## Screening magnesium-doped crystals for a given value of change in volume per atom

Which of 9 magnesium-doped crystals has a change in volume per atom of -0.37 %, within 0.07 %? The change in volume per atom is calculated with r2SCAN+rVV10 in the unnamed code, one candidate at a time.

The table below collects the distance to the site's neighbours of the candidates, as found in earlier calculations.

```
candidate    crystal structure                      defect  mean distance to neighbours (Å)
CdAg2SnSeS3                 Cm  Mg-doped, cell of 32 atoms                           2.4868
ScAlGaInO6                  R3  Mg-doped, cell of 40 atoms                           2.1116
HgSe                    P3_221  Mg-doped, cell of 24 atoms                           2.5761
InAs                  wurtzite  Mg-doped, cell of 48 atoms                           2.5882
GeSb4Te7                 P-3m1  Mg-doped, cell of 48 atoms                           2.9931
Sb2Te3                    R-3m  Mg-doped, cell of 35 atoms                           2.9899
Ga3InP4                   Amm2  Mg-doped, cell of 32 atoms                           2.4537
Mn2Al                   I4/mmm  Mg-doped, cell of 27 atoms                           2.5021
InAg6Sn                   Pmm2  Mg-doped, cell of 32 atoms                           2.9793
```

Since earlier results for magnesium-doped crystals show that those with a larger distance to the site's neighbours mostly have a smaller change in volume per atom, the distance to the site's neighbours of each candidate offered a guide to where its change in volume per atom would lie.

1. For the first candidate, Mg-doped GeSb4Te7, the calculated change in volume per atom is -1.53 %.
2. This is too low, so a crystal with a smaller distance to the site's neighbours is next: Mg-doped InAs, whose distance to the site's neighbours is 2.5882 Å. It gives -0.32 %.

This crystal is the one that was looked for, and the search ends after two runs.